## Matching a target ionisation energy within a set of films that contain silicon

We sought, among 13 films that contain silicon, one with an ionisation energy of 5.105 eV, within 0.100 eV. The ionisation energy was calculated for one candidate at a time, using PBE in GPAW 26.7.0.

The band gap of each candidate, known from earlier calculations, is listed in the following table.

```json
[
  {"candidate": "Si3Sn(11-20)", "crystal structure": "R3m", "film": "10.2 Å, H-capped", "band gap (eV)": 1.028},
  {"candidate": "ZnSiP2(110)", "crystal structure": "I-42d", "film": "17.2 Å", "band gap (eV)": 0.926},
  {"candidate": "K2SiPbTe4(010)", "crystal structure": "C2/m", "film": "6.3 Å", "band gap (eV)": 0.165},
  {"candidate": "SiGeO4(001)", "crystal structure": "P2/c", "film": "7.0 Å", "band gap (eV)": 2.702},
  {"candidate": "Si5Ge(100)", "crystal structure": "Imm2", "film": "7.8 Å, H-capped", "band gap (eV)": 1.210},
  {"candidate": "SiGe5(010)", "crystal structure": "Imm2", "film": "18.1 Å, H-capped", "band gap (eV)": 0.484},
  {"candidate": "Si2Ge3Sn(11-20)", "crystal structure": "P3m1", "film": "6.1 Å, H-capped", "band gap (eV)": 1.360},
  {"candidate": "SiGePbC(11-20)", "crystal structure": "R3m", "film": "3.9 Å", "band gap (eV)": 0.825},
  {"candidate": "SiS2(110)", "crystal structure": "I-42d", "film": "7.6 Å", "band gap (eV)": 2.347},
  {"candidate": "Y2Si2O7(110)", "crystal structure": "C2/m", "film": "10.8 Å", "band gap (eV)": 4.183},
  {"candidate": "SiGe(100)", "crystal structure": "Pmma", "film": "4.0 Å, H-capped", "band gap (eV)": 2.132},
  {"candidate": "TaIrSi2(100)", "crystal structure": "Pmn2_1", "film": "4.1 Å", "band gap (eV)": 0.198},
  {"candidate": "Si3Ge2Sn(100)", "crystal structure": "Imm2", "film": "4.1 Å, H-capped", "band gap (eV)": 1.527}
]
```

For films that contain silicon, earlier results indicate that the ionisation energy is mostly higher where the band gap is larger. This served as a guide in the search.

The first candidate, K2SiPbTe4(010), gives an ionisation energy of 3.516 eV. The result falls short of the target. Moving to a larger band gap, we calculated SiGe(100) (2.132 eV) and obtained 5.045 eV. This crystal is therefore the one sought, and the search ended after two runs.